Task: among 9 crystals of space group I-4m2, find one whose formation energy is -0.9591 eV/atom, within 0.1000 eV/atom. Candidates are computed one after another. We use PBEsol in VASP. The mean nearest-neighbour distance of every candidate is known from earlier calculations. It is shown below.

| candidate | mean nearest-neighbour distance (Å) |
|---|---|
| Hf2Ti2CN | 2.1463 |
| SnBi2Te4 | 3.0956 |
| MgCo4O5 | 1.9137 |
| Mg4SbI2N | 2.5094 |
| GaIn2Sb2P | 2.6197 |
| ScTaSiGeO8 | 1.7516 |
| TiNbO4 | 1.9877 |
| AlIn2Sb2As | 2.6687 |
| TlFeNiS2 | 2.4191 |

Earlier results for crystals of space group I-4m2 show a pattern. Those with a larger mean nearest-neighbour distance mostly have a higher formation energy. This guides the choice. Mg4SbI2N is calculated first. Its formation energy is -0.5138 eV/atom. Too high. The next candidate needs a smaller mean nearest-neighbour distance. We take TlFeNiS2, at 2.4191 Å. The result is -0.4122 eV/atom. TlFeNiS2 did not behave as expected. Its value moved away from the target. The mean nearest-neighbour distance alone does not decide the result. We continue. Since the value is too high, the next candidate has a smaller mean nearest-neighbour distance: Hf2Ti2CN, with 2.1463 Å. Result: -1.0191 eV/atom. The result meets -0.9591 eV/atom. So this crystal is the answer.